**Finding the pressure at which AlIn2Cu3O6 (C2/m) reaches a chosen volume per atom**

For AlIn2Cu3O6 (C2/m), the question is what pressure gives a volume per atom of 12.620 Å³, within 0.060 Å³. Runs at different settings were calculated in SevenNet with SevenNet-0. Only a fixed set of settings is available for the runs, namely 0, 3, 6 and 12 GPa.

At 0 GPa, the first calculation gives 12.927 Å³.

At this stage the value is too high. Since pressure lowers the volume per atom, the search moved to 6 GPa, and the calculation there gave 12.370 Å³.

The last two results suggest, using a straight line, that the target lies at about 3.3 GPa. The run at 3 GPa, the nearest available setting, gives 12.639 Å³.

This meets the target of 12.620 Å³ within the tolerance, and the search ends.